Using GPAW at the PBEsol level, we searched for the biaxial strain in the (100) plane giving GaInCu2Se4 (I-4) a mean nearest-neighbour distance of 2.445 Å, within 0.001 Å. Calculations can only be run at the following settings: -1.5, 0, +1.5 and +3 %.

A first calculation at 0 % yields 2.426 Å. At this stage the value is too low. Given that stretching a crystal usually moves its atoms apart, the next setting is +1.5 %, at 2.435 Å.

Drawing a straight line through the last two results suggests about +3.2 %. The nearest setting we can use is +3 %, giving 2.445 Å. That meets the tolerance, and the search finishes after three runs.